Finding the biaxial strain in the (001) plane that gives BaPd2 (cubic Laves) the wanted density

Goal: find the biaxial strain in the (001) plane at which the density of BaPd2 (cubic Laves) is 8.98 g/cm³, give or take 0.01 g/cm³. The calculations are done with r2SCAN in VASP. The available settings are 0, +0.8, +1.6 and +2.4 %, and no others can be run.

At 0 %, the first calculation gives 9.02 g/cm³. Running +1.6 % next gives 8.93 g/cm³. The choice of side comes from the fact that stretching a crystal usually lowers its density, and the value before it was too high. The last two runs, joined by a straight line, point to about +0.71 %. So we take +0.8 %, the closest available setting, which gives 8.98 g/cm³. The target of 8.98 g/cm³ is met within the tolerance, and the search ends here.

For reference, this is the full list of runs, oldest first:

```
strain (%)  density (g/cm³)
0                      9.02
1.6                    8.93
0.8                    8.98
```